This page records a search for the biaxial strain in the (001) plane at which the mean nearest-neighbour distance of Ag (fcc) comes to 2.780 Å, with a tolerance of 0.004 Å. All runs use PBEsol in the unnamed plane-wave code. Only the settings -3, -2, -1 and 0 % are available for runs.

At 0 %, the first value obtained is 2.866 Å. The current value is too high. It is known that stretching a crystal usually moves its atoms apart, so −2 % is the sensible next step. The run at −2 % gives 2.809 Å. A straight line through the last two runs reaches the target at about −3.0 %. The nearest available setting is −3 %, which gives 2.780 Å. This meets the target of 2.780 Å within the tolerance, so no further runs are needed.

The runs mentioned on this page are tabulated below in the sequence they were done.

| strain (%) | mean nearest-neighbour distance (Å) |
|---|---|
| 0 | 2.866 |
| −2 | 2.809 |
| −3 | 2.780 |